I looked for the strain along [110] under uniaxial stress that brings the volume per atom of ScAlInN3 (I4mm) to 10.894 Å³, within 0.007 Å³, using PET-OMAD-S in UPET and trying one setting after another. I should add that I can only run the calculations at -1, 0, +1 and +2 % and at nothing in between.

The first setting was +2 %, with a result of 10.946 Å³. Since the value was too high and stretching a crystal usually gives it more volume, the sensible next step was +1 %. It gave 10.897 Å³. Since this lies within the tolerance, the search was complete after two runs.